Among 11 films that contain indium, which has a surface energy of 0.54 J/m², within 0.05 J/m²? We calculate the surface energy for one candidate after another with r2SCAN in the unnamed code. From earlier calculations, the candidates have the following mean nearest-neighbour distance:

| candidate | crystal structure | film | mean nearest-neighbour distance (Å) |
|---|---|---|---|
| LaInCu2(110) | Heusler | 7.2 Å | 2.760 |
| La4InTe3(100) | I4/mmm | 9.6 Å | 3.185 |
| AlGa2In2Sb5(11-20) | R3m | 6.8 Å | 2.705 |
| Ga2InAs2P(11-20) | P3m1 | 10.3 Å | 2.436 |
| GaIn5N6(10-10) | P31m | 15.6 Å | 2.055 |
| Ga2InP3(10-10) | P6_3mc | 6.8 Å | 2.354 |
| Ga2InB2Sb5(11-20) | R3m | 8.2 Å | 2.431 |
| InN(110) | rock salt | 6.6 Å | 2.211 |
| AlIn2SbP2(100) | Imm2 | 10.5 Å | 2.503 |
| MgAlInO4(11-20) | R3m | 6.6 Å | 1.901 |
| Sc4AlInN6(010) | C2/m | 14.0 Å | 2.114 |

Earlier results for films that contain indium show that those with a larger mean nearest-neighbour distance mostly have a lower surface energy. This guides the choice of the next candidate.

We begin with AlIn2SbP2(100) and obtain 0.61 J/m². This result is too high. A crystal with a larger mean nearest-neighbour distance is tried next. That is AlGa2In2Sb5(11-20), with a mean nearest-neighbour distance of 2.705 Å. It gives 0.51 J/m². The result meets the target of 0.54 J/m², so this is the crystal that was looked for.